Calculations with r2SCAN in the unnamed plane-wave code are used to find the pressure that brings the mean nearest-neighbour distance of Ag2I3 (R-3c) to 2.8900 Å, within 0.0040 Å. Calculations are available only at the following settings: 0, 1.5, 3 and 4.5 GPa.

Starting at 3 GPa, the value comes out as 2.9085 Å.

The value so far is too high. Since pressure usually brings the atoms closer together, the next run uses 4.5 GPa, which gives 2.8901 Å.

With this value inside the tolerance, the search is complete after two runs.